The share of Cu replaced by Al at which Cu (fcc) attains a volume per atom of 12.869 Å³, within 0.200 Å³, is sought through calculations with PET-OMAD-S in UPET. Results are available solely for 0, 25, 50, 75 and 100 %.

At 100 % the result is 16.180 Å³.

With the first run at the end of the range already too high, the remaining candidates lie on one side. Of these, 50 % comes next and gives 12.984 Å³. The target of 12.869 Å³ is thus met within the tolerance.